The mean nearest-neighbour distance of CdS (wurtzite) is to be brought to 2.5513 Å, within 0.0010 Å, by choice of the biaxial strain in the (0001) plane. Runs at several settings are calculated with PBE in GPAW. Runs can be performed at the following settings only: -0.8, 0, +0.8 and +1.6 %.

A first run at 0 % gives 2.5606 Å. It is known that stretching a crystal usually moves its atoms apart. With the current value too high, the search was therefore moved to -0.8 %, which gave 2.5519 Å. This result is accepted, as it falls within the tolerance of the target. The search required two runs.